At which share of Sc replaced by Y does the mean nearest-neighbour distance of ScAlInN3 (P3m1) reach 2.1786 Å, within 0.0030 Å? Runs with PBEsol in the unnamed plane-wave code answer this. Only the settings 0, 25, 50, 75 and 100 % are available for calculation, and no values in between can be run.

The first run, at 25 %, gives 2.1708 Å. That lies below the target. To find the direction, a second run is made at 0 %, and it gives 2.1693 Å. Since the last step went the wrong way, the next run is at 50 %, on the opposite side. It gives 2.1791 Å. Since the result is within the tolerance, the search ends.